At which biaxial strain in the (10-10) plane does the volume per atom of Ta6CN2 (P312) come to 14.334 Å³, within 0.030 Å³? This was determined from BLYP calculations performed in SIESTA 5.4.2. Runs are available at -1.6, -0.8, 0, +0.8 and +1.6 % and at no other settings.

The first run was performed at 0 % and gave 14.046 Å³.

The next setting, +1.6 %, was selected on physical grounds: the value so far was too low, and stretching a crystal usually gives it more volume. This run gave 14.321 Å³.

With this value inside the tolerance, the search was concluded.